### Search for the biaxial strain in the (11-20) plane at which Mg2Cd2HgSe5 (P3m1) reaches a set density

Aim: the biaxial strain in the (11-20) plane that brings the density of Mg2Cd2HgSe5 (P3m1) to 4.95 g/cm³, within 0.01 g/cm³. Method: MACE-MPA-0 in MACE. My calculations are restricted to the settings -1.5, 0, +1.5 and +3 %, so I cannot evaluate any value in between.

My first calculation is at +1.5 %, with a result of 4.87 g/cm³.

So far the value is too low. It is known that stretching a crystal usually lowers its density. I therefore choose -1.5 % as the next setting and obtain 5.02 g/cm³.

I estimate the target at about -0.1 % with a straight line through the previous two runs. Running at 0 %, the nearest setting, I obtain 4.95 g/cm³.

With this the target is met, and I close the search after three runs.